Looking among 14 crystals of two elements for a minimum direct gap of 0.91 eV within 0.20 eV. Minimum direct gap is calculated for one candidate at a time, with PBEsol in the unnamed code. From earlier calculations, the candidates have the following formation energies.

| candidate | formation energy (eV/atom) |
|---|---|
| Bi2Se3 (P-3m1) | -0.371 |
| Sc2S3 (C2/m) | -1.929 |
| Y2O3 (Pbcn) | -3.591 |
| SiO2 (P6_3/mmc) | -2.840 |
| MgO (wurtzite) | -2.653 |
| HfSe2 (P2_1/c) | -1.213 |
| YS2 (C2/m) | -1.822 |
| TiO2 (rutile) | -3.114 |
| Si3Ge (Cm) | 0.009 |
| MgO (R3m) | -2.644 |
| Sc2Se3 (P-3m1) | -1.663 |
| Si7Ge5 (P3m1) | 0.017 |
| TiO2 (I4_1/amd) | -3.135 |
| ZnSe (R3m) | -0.667 |

In earlier results for crystals of two elements, the minimum direct gap is mostly smaller when the formation energy is higher. This is used to pick candidates.

Sc2S3 first: 1.19 eV. To bring the result down, Sc2Se3 was tried, having a higher formation energy of -1.663 eV/atom. It gives 1.80 eV. Contrary to the guide, Sc2Se3 is further off. Formation energy alone does not set the result. Continuing. To bring the result down, HfSe2 was tried, having a higher formation energy of -1.213 eV/atom. It gives 0.81 eV. It is within tolerance, so this is the crystal sought.